Tuning the lattice parameter c of In2Te3 (C2/m) by share of In replaced by Sb

At what share of In replaced by Sb does In2Te3 (C2/m) have a lattice parameter c of 10.43 Å, within 0.03 Å? rev-vdW-DF2 runs in VASP 6.6.1 are used to find out. At 0, 25, 50, 75 and 100 % a run is possible, and at no other setting.

A first calculation at 0 % returns 9.82 Å.

Already at an end of the range, the first run gave a value that is too low. That leaves settings on one side only. Next is 50 %, which gives 10.27 Å.

By a linear estimate, the target lies near 68 %. The next run uses the nearest setting, 75 %, and returns 10.30 Å.

Going the same way, the search continues at 100 %. Result: 10.42 Å.

That is within the tolerance of the target, so the search ends.